The runs below search 10 crystals that contain indium for one with a band gap of 2.4 eV, within 0.1 eV. Candidates are taken in turn, and each is calculated with r2SCAN+D4 in VASP. Structural relaxation was done in a separate, earlier step with PBE, and the values here were computed on the resulting structures. The table below gives the mean atomic mass of each candidate, which was already known before the search began.

```
candidate               mean atomic mass (u)
AlInBi2 (R-3m)                        139.94
AlGa2In3Cu6O12 (P-31m)                 45.17
GaInBi2O6 (P-6m2)                      69.85
Ga2InSb2As (P3m1)                      95.45
InBSb2 (P-4m2)                         92.29
GaIn3O6 (R3)                           51.02
AlIn3As4 (R3m)                         83.89
In2CdO4 (spinel)                       58.01
MgGaInO4 (R3m)                         38.98
Al2GaInO6 (P-6m2)                      33.45
```

In earlier results for crystals that contain indium, a smaller band gap mostly appears together with a higher mean atomic mass, and the search used this relation to decide which candidates to calculate. Calculating In2CdO4 first yields a band gap of 1.4 eV. Being below the target, this calls for a lower mean atomic mass. The next candidate is therefore MgGaInO4, whose mean atomic mass of 38.98 u leads to 2.5 eV. With this the search ended, since this crystal meets the target of 2.4 eV, after two runs in total.